**Finding the strain along [100] under uniaxial stress that gives Hf2Ti7 (Amm2) a chosen density**

Goal: find the strain along [100] under uniaxial stress at which the density of Hf2Ti7 (Amm2) equals 7.44 g/cm³ to within 0.01 g/cm³. Method: LDA calculations in VASP. Runs can be done at 0, +1, +2 and +3 %, and at no other setting.

The first run, at 0 %, gives 7.53 g/cm³. At this point the result is too high. It is known that stretching a crystal usually lowers its density. Applying this, the next setting is +1 %, and the run gives 7.49 g/cm³.

A straight line through the last two runs reaches the target at about +2.2 %. The nearest available setting is +2 %, and it gives 7.45 g/cm³. This is within the tolerance, so the search ends.

All runs from this section are collected in the following table, in the order they were carried out.

| strain (%) | density (g/cm³) |
|---|---|
| 0 | 7.53 |
| 1 | 7.49 |
| 2 | 7.45 |